Target: a density of 8.911 g/cm³ for AlCoRuSn (P4mm), within 0.020 g/cm³. Variable: biaxial strain in the (001) plane. Method: PBEsol in VASP. The calculations can be done at -2, -1, 0, +1 and +2 % and at no other setting.

A first calculation at 0 % yields 9.129 g/cm³.

Because stretching a crystal usually lowers its density and the current value is too high, the next setting to try is +2 %. This yields 8.898 g/cm³.

The tolerance is met. The search stops here.

By interpolation, the value would be exactly 8.911 g/cm³ at about +1.89 %.